I search 12 crystals that contain chlorine for a band gap of 0.900 eV, within 0.200 eV, calculating each candidate in turn with HSE06@PBE in GPAW 26.7.0. The geometries come from a prior relaxation carried out with PBE+D3(BJ).

The candidates and their known mean atomic mass are as follows.

| candidate | mean atomic mass (u) |
|---|---|
| GaSbI3Cl3 (P3) | 85 |
| Sb2PI2Cl (Pmc2_1) | 94 |
| Cs2CaH2Cl2 (P4/mmm) | 54 |
| BeBrCl (Pbam) | 41 |
| GaCl3 (C2/m) | 44 |
| ZnCl2 (Pna2_1) | 45 |
| AlCl3 (C2/m) | 33 |
| Mg2Br3Cl (Cm) | 54 |
| Sb2AsI2Cl (Pmc2_1) | 101 |
| Li4I3Cl (P3m1) | 55 |
| CaCl2 (R-3m) | 37 |
| SiGe2Pb3Cl18 (R32) | 60 |

In earlier results for crystals that contain chlorine, the band gap mostly went down when the mean atomic mass went up. This guides the search.

First I calculate BeBrCl and get 6.868 eV.

Above the target. A crystal with a higher mean atomic mass comes next, Sb2AsI2Cl with 101 u, giving 0.828 eV.

This is the crystal I was looking for, so the search ends here.